# Determination of the share of Mg replaced by Cd at which MgZnO2 (R-3m) attains a given mean nearest-neighbour distance

The mean nearest-neighbour distance of MgZnO2 (R-3m) is to be brought to 2.1527 Å, with a tolerance of 0.0050 Å, by varying the share of Mg replaced by Cd. All values are obtained from PBEsol calculations in VASP. The settings at which a calculation may be performed are restricted to 0, 25, 50, 75 and 100 %.

The first run, at 100 %, gives 2.2058 Å. The first run is made at an extreme setting and yields a value that is too high. The remaining settings all lie on one side of it, so 75 % is chosen next. The result is 2.1793 Å. If the last two points are joined by a straight line, the target is met at roughly 50 %. At 50 %, the nearest setting that can be used, the result is 2.1528 Å. Since this lies within the tolerance, no further run is needed.